### KNbO3 (R3m): locating the pressure that yields a chosen lattice parameter c

The aim is to find the pressure that brings the lattice parameter c of KNbO3 (R3m) to 6.92 Å, within a tolerance of 0.01 Å. The calculations are carried out with r2SCAN+rVV10 in VASP. It should be recorded that runs were possible at 0, 2, 4 and 6 GPa and at no other settings.

A first calculation was made at 0 GPa. It gave 6.96 Å.

Since the value so far is too high and pressure usually shortens the lattice parameters, the search continued with 2 GPa. This run gave 6.92 Å.

The result agrees with the target of 6.92 Å within the tolerance, so no further runs are needed. The search took two runs.